**A search of crystals of three elements for a specified band gap**

We sought, among 9 crystals of three elements, a crystal with a band gap of 2.008 eV to within 0.100 eV. Candidates were calculated one after another with LAK using VASP 6.6.1. Prior to these calculations, the geometries were relaxed with PBE. Below, each candidate is listed together with its known mean atomic mass.

```json
[
  {"candidate": "Hf3SnO8", "structure": "Pmm2", "mean atomic mass (u)": 65},
  {"candidate": "ScInO3", "structure": "R3c", "mean atomic mass (u)": 42},
  {"candidate": "HfTi3S8", "structure": "P-4m2", "mean atomic mass (u)": 48},
  {"candidate": "Ta2MnFe", "structure": "P4/mmm", "mean atomic mass (u)": 118},
  {"candidate": "NiWO4", "structure": "P2/c", "mean atomic mass (u)": 51},
  {"candidate": "Si4Ge5Pb", "structure": "R3m", "mean atomic mass (u)": 68},
  {"candidate": "FePtSb", "structure": "P-62m", "mean atomic mass (u)": 124},
  {"candidate": "In6AgAu", "structure": "R-3m", "mean atomic mass (u)": 124},
  {"candidate": "Ca2PbBr6", "structure": "P-3m1", "mean atomic mass (u)": 85}
]
```

Among crystals of three elements, a higher mean atomic mass has mostly been found together with a smaller band gap in earlier results, and the selection of candidates was guided accordingly. We began with Si4Ge5Pb, for which the band gap is 0.000 eV. With the value below the target, the search moved to ScInO3, a crystal with a lower mean atomic mass (42 u), which gives 3.482 eV. Linear estimation from the two most recent results points to a mean atomic mass of about 53 u. Among the remaining crystals, NiWO4, with 51 u, is closest and gave 2.000 eV. As this value matches the target within the tolerance, the search ends with this crystal, after three runs in total.